## YAl4BN6 (P3m1): matching a target lattice parameter c by varying the pressure

The question was at which pressure the lattice parameter c of YAl4BN6 (P3m1) reached 15.342 Å, within 0.010 Å. We answered it with PBE calculations in Quantum ESPRESSO. Runs were possible only at 0, 3, 6 and 12 GPa.

First we tried 0 GPa. That gave 15.414 Å.

So far the result was too high. It is known that pressure usually shortens the lattice parameters. That pointed to 3 GPa as the next setting. The run gave 15.346 Å. This lay within the tolerance of the target, so we stopped.